Finding the biaxial strain in the (001) plane that gives Si4GeC3 (P-43m) the strain normal to the plane I want

Which biaxial strain in the (001) plane brings the strain normal to the plane of Si4GeC3 (P-43m) to 0.544 %, within 0.100 %, can be answered with HSE06 calculations in the unnamed code, and that is what was done here. Runs are only possible at -1.6, -0.8, +0.8 and +1.6 %, so the answer has to come from one of those settings.

The first run, at +1.6 %, gives −1.091 %.

The value so far is too low, and since a crystal that is stretched in a plane usually gets thinner across it, the next setting to try is −0.8 %, which gives 0.543 %. That is within the tolerance of the target, so the search stops here.